# What biaxial strain in the (100) plane brings the volume per atom of GaCuSe2 (Pmn2_1) to a target value

Here the goal is a volume per atom of 21.6 Å³ for GaCuSe2 (Pmn2_1), within 0.1 Å³, and the setting to vary is biaxial strain in the (100) plane. All runs use LDA in GPAW. Keep in mind that calculations could only be done for -1, 0, +1 and +2 %.

A first run at 0 % yields 21.2 Å³. The value so far is too low. Since stretching a crystal usually gives it more volume, the next setting to try is +1 %, which gave 21.4 Å³. The last two results, joined by a straight line, hit the target at roughly +2.0 %. So next is +2 %, giving 21.6 Å³. That matches 21.6 Å³ within tolerance, so the search is done.